### Selection of crystals of space group I-42m that contain oxygen by degree of spin polarisation near the Fermi level

Calculations with r2SCAN in VASP 6.6.1 are used to search 8 crystals of space group I-42m that contain oxygen for a degree of spin polarisation near the Fermi level of 95.62 %, within 1.00 %. One candidate is calculated at a time. For all candidates, the mean atomic mass is available in advance, as given in the following table.

```
candidate  mean atomic mass (u)
SrRu2PbO6                    59
RbV2SbO6                     41
Cu3BiO4                      58
CaRu2PbO6                    55
BaRu2PbO6                    64
KLaRu2O6                     48
RbV2BiO6                     49
BaCaRu2O6                    48
```

Within crystals of space group I-42m that contain oxygen, earlier results show a lower degree of spin polarisation near the Fermi level for most of those with a higher mean atomic mass. This serves as a guide in choosing among the candidates.

A first calculation, for SrRu2PbO6, gives 77.74 %. The result lies below the target, so RbV2BiO6 is taken next because of its lower mean atomic mass of 49 u. It gives 99.99 %. With the result too high, a candidate with a higher mean atomic mass is selected, namely CaRu2PbO6 at 55 u. It yields 81.74 %. After three runs, no untried candidate lies within the expected range of mean atomic mass, which runs from 49 u to 55 u. The nearest value recorded was 99.99 %, for RbV2BiO6. The search therefore ends here without a result.